Finding the shear strain between [001] and [110] that gives SiC (zinc blende) the wanted mean nearest-neighbour distance

Our question is this: which shear strain between [001] and [110] brings the mean nearest-neighbour distance of SiC (zinc blende) to 1.8721 Å, to within 0.0010 Å? To find out, we run calculations with PBE in VASP. We can only run the calculations at the following settings: 0, +1.5, +3 and +4.5 %. Values in between are not available.

Our first run is at 0 %. It gives 1.8963 Å.

Here is what we know so far: the first run used the end of the range, and its value is too high. The remaining settings all lie on one side of it. Trying +1.5 % next, we get 1.8880 Å.

The linear estimate from the last two runs is about +4.4 %. The closest setting we can use is +4.5 %, which gives 1.8722 Å.

Good, that lies within the tolerance of the target value. The search ends here.